We search 15 crystals of space group R3m that contain selenium for a band gap of 1.7 eV, within 0.1 eV, and calculate the band gap for one candidate at a time with PBE in FLEUR. We first relax all structures with PBEsol and then carry out the calculations on them. The following table gives the mean atomic mass for each candidate, which is known before the search.

```
candidate     mean atomic mass (u)
Hg4Te3Se                       158
NaPTeSe                         65
Ba4GeTe4Se                     121
MgCdSe2                         74
NaAsTeSe                        76
BePbSeS                         82
HgPbTeSe                       154
MgZnSe2                         62
ZnPbTeSe                       120
MgPbTeSe                       110
GeSnTeSe                        99
CrAgTeSe                        92
NaBiTeSe                       110
Ge4Sn3Te3Se4                    96
NaSbTeSe                        88
```

Earlier results show a trend for crystals of space group R3m that contain selenium. When their mean atomic mass is higher, their band gap is mostly smaller, so I let this guide the choice.

We start with NaSbTeSe, whose band gap comes out at 0.8 eV. With the result below the target, we turn to a lower mean atomic mass. The candidate MgZnSe2 has a mean atomic mass of 62 u and gives 1.7 eV. The search stops here, after two runs, because this crystal meets the target closely enough.